Which of 8 point defects in crystals that contain sulfur has a gap between filled and empty levels of 3.79 eV, within 0.08 eV? The gap between filled and empty levels is calculated for one candidate at a time with r2SCAN0 in the unnamed plane-wave code.

From earlier calculations, the distance to the site's neighbours values are as follows.

| candidate | crystal structure | defect | mean distance to neighbours (Å) |
|---|---|---|---|
| CdS | wurtzite | Ca-doped, cell of 36 atoms | 2.6827 |
| CdCu2SiS4 | Pmn2_1 | Sb-doped, cell of 32 atoms | 2.4752 |
| Cu2ZnSnS4 | I-4 | Ru-doped, cell of 40 atoms | 2.3393 |
| AlAgS2 | P3m1 | 5.56% Se | 2.4781 |
| Ag3SO4F | P-43m | Na-doped, cell of 36 atoms | 2.3921 |
| ZnS | P6_3mc | Hg-doped, cell of 32 atoms | 2.4966 |
| Cu2HgGeS4 | Pmn2_1 | Si-doped, cell of 32 atoms | 2.1366 |
| LaGaS2O | Pbcm | P-doped, cell of 40 atoms | 2.2526 |

Earlier results for point defects in crystals that contain sulfur show that those with a larger distance to the site's neighbours mostly have a larger gap between filled and empty levels. This guides the choice. For P-doped LaGaS2O, the first candidate, the gap between filled and empty levels comes out as 2.03 eV. Too low. The next choice is Hg-doped ZnS, whose distance to the site's neighbours is larger at 2.4966 Å. It yields 4.05 eV. Linear estimate: distance to the site's neighbours about 2.4652 Å. Nearest remaining candidate: Sb-doped CdCu2SiS4, at 2.4752 Å. Result: 1.60 eV. To bring the value up, AlAgS2 with 5.56% Se is taken next, with a larger distance to the site's neighbours of 2.4781 Å. It gives 3.79 eV. With 3.79 eV, AlAgS2 with 5.56% Se meets the target after four runs.